Calculations with PBEsol in VASP are used to determine the pressure at which Hf3Ti2Nb2C7 (Imm2) attains a density of 10.17 g/cm³, to within 0.03 g/cm³. At our disposal are runs at the settings 0, 5, 10 and 20 GPa and at no others, and it is within this set that the answer has to be found.

Starting at 10 GPa, one obtains 9.86 g/cm³. It is known that pressure raises the density. With the current value too low, this fixes the side on which the search must continue, and the run with 20 GPa returned 10.16 g/cm³. With this value inside the tolerance, the search comes to an end.